### Selecting from crystals of space group P-31m by volume per atom

Which of 12 crystals of space group P-31m has a volume per atom of 10.793 Å³, within 0.200 Å³? We calculate the volume per atom with PET-MAD-S 1.6 in UPET, one candidate at a time.

The following list shows the mean atomic mass, known for all candidates.

| candidate | mean atomic mass (u) |
|---|---|
| Li2HfF6 | 34.04 |
| Cd2BiAsS6 | 70.11 |
| Ta2C | 124.64 |
| SrSb2O6 | 47.46 |
| Ta2N | 125.30 |
| Nb2C | 65.94 |
| SrAs2O6 | 37.05 |
| CaSb2O6 | 42.18 |
| PdAs2O6 | 39.14 |
| SrBi2O6 | 66.84 |
| SrRu2O6 | 42.86 |
| Nb2PbO6 | 54.33 |

The choice follows a trend seen in earlier results for crystals of space group P-31m. Those with a higher mean atomic mass mostly have a larger volume per atom.

1. The first candidate is Ta2N, with a volume per atom of 13.345 Å³.
2. The value is too high. Next comes Ta2C, with a lower mean atomic mass of 124.64 u, and it gives 13.706 Å³.
3. Against the rule of thumb, Ta2C lands further from the target. The mean atomic mass is clearly not the only factor. Since the value is too high, we choose Cd2BiAsS6, whose mean atomic mass is lower at 70.11 u. Its result is 25.171 Å³.
4. Contrary to the guide, the result for Cd2BiAsS6 drifts from the target. The mean atomic mass is only part of the picture. Since the value is too high, we choose Li2HfF6, whose mean atomic mass is lower at 34.04 u. Its result is 10.851 Å³.

This crystal meets the target of 10.793 Å³. The search ends after four runs.